Task: find the strain along [1-100] under uniaxial stress that brings the minimum direct gap of Ga2In6Se5S3 (P3m1) to 0.239 eV (tolerance 0.020 eV). Method: PBE+D3(BJ), program: VASP. Admissible settings: -3, -1.5, 0, +1.5 and +3 %. No intermediate values can be computed.

The search begins at 0 %, where the value is 0.458 eV. Too high. To find the direction, a second run follows at -3 %, with the result 0.630 eV. Fitting a straight line to the last two runs gives roughly +3.8 %. The closest setting is +3 %, where the value is 0.245 eV. The tolerance is met, so no further run is needed.